The question is which thickness of a film with (11-20) faces gives GeSe (R3m) an ionisation energy of 5.345 eV, to within 0.020 eV. I answered it with HSE06@PBE calculations in GPAW. All structures had been relaxed with PBEsol before these runs. Runs are only available at 3.9, 7.8, 11.7 and 15.7 Å.

First run at 11.7 Å, result 5.056 eV. That is too low, and one run doesn't tell which way to go, so I tried 15.7 Å: 5.001 eV. The step went the wrong way. At 7.8 Å, on the other side, I get 5.062 eV. Correct direction, too small a step. Next run at 3.9 Å: 5.336 eV. That is close enough, so the search stops after four runs.